### Searching among crystals of space group P3m1 that contain palladium for a prescribed bulk modulus

Which of 13 crystals of space group P3m1 that contain palladium has a bulk modulus of 139.45 GPa, within 1.00 GPa? Calculations with PBEsol in the unnamed plane-wave code answer this, one candidate at a time.

For each of the candidates, the formation energy has been determined in previous calculations. The values are as follows.

| candidate | formation energy (eV/atom) |
|---|---|
| InAuPd2Sn | -0.417 |
| GaAuPdSb | -0.305 |
| CuAuPd2 | -0.024 |
| InAuPdGe | -0.258 |
| In2AuPd2 | -0.405 |
| InAuPd2 | -0.063 |
| AuPd2Sn | -0.018 |
| In3NiPd | -0.337 |
| AuPdSnSb | -0.331 |
| AgAuPd2Sn | -0.192 |
| InAuPdSb | -0.335 |
| NiAuPdSn | -0.064 |
| InCuPd2 | -0.013 |

Earlier results for crystals of space group P3m1 that contain palladium show that those with a higher formation energy mostly have a higher bulk modulus as well, and this guides the choice among the candidates.

For the first candidate, In2AuPd2, the bulk modulus is found to be 123.55 GPa.

As the last result is too low, we move to GaAuPdSb, whose formation energy is higher at -0.305 eV/atom, and obtain 112.41 GPa.

The result for GaAuPdSb departs from the target, against the rule of thumb, which makes clear that the formation energy is not all that counts. The search proceeds nonetheless. To raise the result, a crystal with a higher formation energy is chosen, namely NiAuPdSn at -0.064 eV/atom, and it yields 124.30 GPa.

This is too low, so a crystal with a higher formation energy comes next: InCuPd2, whose formation energy is -0.013 eV/atom. It gives 138.85 GPa.

The value lies within the tolerance, so this is the crystal the search was meant to find.